Which of 9 films with (001) faces that contain cadmium has a surface energy of 0.61 J/m², within 0.02 J/m²? We calculate the surface energy one candidate at a time with PET-OMat-S in UPET 0.3.1. The table below gives the mean nearest-neighbour distance of each candidate, taken from earlier calculations.

```
candidate       crystal structure    film  mean nearest-neighbour distance (Å)
CdNiSb4(001)               P2_1/c   6.6 Å                               2.5828
CdSe2(001)                   Pa-3  10.1 Å                               2.5245
CdSe(001)               rock salt   8.6 Å                               2.8212
CdSb4(001)                 P2_1/c  13.6 Å                               2.8661
Cd2Ni3Sn2(001)               C2/m   9.8 Å                               2.5637
CdCl2(001)                   Pnnm   3.9 Å                               2.5536
CdAg2(001)                   Immm   9.0 Å                               2.8851
CdSb(001)                    Pbca   4.4 Å                               2.7817
CdSbS2Cl(001)                Pnma  12.8 Å                               2.5138
```

Previous results for films with (001) faces that contain cadmium suggest that their surface energy mostly rises with the mean nearest-neighbour distance, being higher where the mean nearest-neighbour distance is larger. This relation guided which candidates were tried.

The first candidate is CdSe2(001), whose surface energy comes out as 0.17 J/m². With the result too low, the search moves to CdSb4(001), whose mean nearest-neighbour distance of 2.8661 Å is larger, and obtains 0.32 J/m². This is too low, so a crystal with a larger mean nearest-neighbour distance comes next: CdAg2(001), whose mean nearest-neighbour distance is 2.8851 Å. It gives 0.82 J/m². Taken together, the results so far and the rule that guided the search place the wanted crystal at a mean nearest-neighbour distance between 2.8661 Å and 2.8851 Å, yet none of the candidates still untried falls in that interval. The closest result came from CdAg2(001), at 0.82 J/m², and the search ends here after three runs.